**Tuning the density of MgAu (CsCl type) by share of Au replaced by Li**

Which share of Au replaced by Li gives MgAu (CsCl type) a density of 4.199 g/cm³, within 0.500 g/cm³? This is determined with PBEsol in VASP. The settings open to calculation are 0, 33.3, 66.7 and 100 %, and no others.

First run at 0 %: 10.657 g/cm³. Because the first run, at the end of the range, already came out too high, the search moves to the remaining side and continues with 33.3 %: 7.583 g/cm³. By a straight line through the last two runs, the target lies near 70 %. At 66.7 %, the nearest available setting, the result is 4.417 g/cm³. This meets the target within the tolerance. The search ends after three runs.